Using r2SCAN in VASP, I calculate the density of 15 crystals that contain molybdenum one at a time until one reaches 18.133 g/cm³ within 0.300 g/cm³.

Below, each candidate is listed with its mean atomic mass, which I already have.

| candidate | mean atomic mass (u) |
|---|---|
| HfTi2MoO8 (C2/m) | 42 |
| Ti3W2MoSi3 (I4mm) | 77 |
| WMo (Imma) | 140 |
| ZnMoN2 (P3m1) | 47 |
| Ti4Ta2WMoSi8 (Amm2) | 66 |
| ZrMoN2 (P4/mmm) | 54 |
| Re3MoO12 (Pmmm) | 53 |
| HfTi2MoO8 (Imm2) | 42 |
| ZrMo3N4 (P-3m1) | 54 |
| W2Mo5 (C2/m) | 121 |
| TaW12Mo (P-1) | 177 |
| HfTiMoSi6 (P2) | 55 |
| NiMo (WC type) | 77 |
| WMoC (Pnc2) | 97 |
| AlMo2 (I4/mmm) | 73 |

In earlier results for crystals that contain molybdenum, the density was mostly higher when the mean atomic mass was higher. This guides the search.

I start with HfTi2MoO8 (Imm2), which gives 6.159 g/cm³. That is too low, so I take a crystal with a higher mean atomic mass next: TaW12Mo, whose mean atomic mass is 177 u. It gives 18.326 g/cm³. So the answer is TaW12Mo, with 18.326 g/cm³, reached after two runs.